**Adjusting pressure to reach a chosen lattice parameter a in GaSb (zinc blende)**

Goal: a lattice parameter a of 5.978 Å (within 0.006 Å) for GaSb (zinc blende), to be reached by adjusting the pressure. All runs used LDA in ABINIT. Only the settings 0, 1, 2, 3 and 4 GPa were available for runs.

The series began at 0 GPa, with a result of 6.045 Å. Since the value was too high and pressure usually shortens the lattice parameters, the setting was moved to 1 GPa. That run gave 6.012 Å. A linear estimate placed the target at about 2.0 GPa. The run was made at 2 GPa instead, as the nearest possible setting, and gave 5.980 Å. This result was close enough to the target of 5.978 Å, within the tolerance, and the search was finished.